Finding the pressure at which WN (WC type) reaches a given maximum zone-centre phonon frequency without LO shift

At what pressure does the maximum zone-centre phonon frequency without LO shift of WN (WC type) reach 483 cm⁻¹, to within 3 cm⁻¹? We answer this with calculations using PBEsol in CP2K 2026.2. The setting cannot be varied freely here, because results can be obtained at 0, 4, 8 and 16 GPa and at no other values.

A first calculation at 4 GPa yields 495 cm⁻¹. Because the value is too high and one point fixes no direction, we take a second point at 0 GPa, where we find 481 cm⁻¹. This is within the tolerance of the target, so the search ends here. By interpolation between the runs, the exact target of 483 cm⁻¹ corresponds to about 0.57 GPa.